The biaxial strain in the (001) plane is sought at which Mg4ZnCdO6 (Pm) has a minimum direct gap of 2.45 eV, to within 0.01 eV. The minimum direct gap is calculated with PBEsol using the unnamed plane-wave code. Runs can be performed at -1, -0.5, 0, +0.5 and +1 %, and at no other setting.

Starting at 0 %, the calculation returns 2.42 eV. The value is too low. One run does not indicate the direction, so a second run follows at +0.5 %, giving 2.39 eV.

Linear estimation from the last two runs places the target near −0.50 %. The closest available setting, −0.5 %, gives 2.45 eV. The run at −0.5 % gives 2.45 eV, which meets the target of 2.45 eV. The search took three runs.

Table of all runs, listed in the order in which they were carried out:

| strain (%) | minimum direct gap (eV) |
|---|---|
| 0 | 2.42 |
| 0.5 | 2.39 |
| −0.5 | 2.45 |